Which of 14 crystals that contain zinc has an effective hole mass of 3.54 mₑ, within 0.02 mₑ, is examined here with r2SCAN in VASP, the effective hole mass being calculated for one candidate at a time.

As a starting point, the band gap of each candidate, as determined in earlier calculations, is shown below.

<table>
<tr><th>candidate</th><th>band gap (eV)</th></tr>
<tr><td>MgZnGe2O4 (Cm)</td><td>1.40</td></tr>
<tr><td>Mg2ZnCdHg2Te6 (Pmm2)</td><td>1.06</td></tr>
<tr><td>MgZnCdS3 (P3m1)</td><td>2.26</td></tr>
<tr><td>Zn3Cd5Se4S4 (Cm)</td><td>1.23</td></tr>
<tr><td>Zn2CdO3 (R3)</td><td>0.63</td></tr>
<tr><td>ZnCd2HgS4 (Pc)</td><td>1.11</td></tr>
<tr><td>SrZn2N2 (P-3m1)</td><td>0.94</td></tr>
<tr><td>ZnCdHgSe3 (Cm)</td><td>0.56</td></tr>
<tr><td>Zn5HgSe6 (Pm)</td><td>1.12</td></tr>
<tr><td>MgZnHgS3 (P3m1)</td><td>1.28</td></tr>
<tr><td>Zn2CdO3 (Cmc2_1)</td><td>0.66</td></tr>
<tr><td>Zn2Cd3Se2S3 (Cm)</td><td>1.52</td></tr>
<tr><td>MgTi2ZnO6 (C2/c)</td><td>3.96</td></tr>
<tr><td>Zn2AlCuTe4 (Ama2)</td><td>1.06</td></tr>
</table>

The choice of candidates was guided by earlier results for crystals that contain zinc, according to which those with a larger band gap mostly show a larger effective hole mass. For Zn2CdO3 (Cmc2_1), the first crystal calculated, the effective hole mass comes out as 0.39 mₑ. To raise the result, a crystal with a larger band gap is selected: MgTi2ZnO6 (3.96 eV). Its calculation yields 3.54 mₑ. This crystal meets the target within the tolerance and is thus the one being looked for.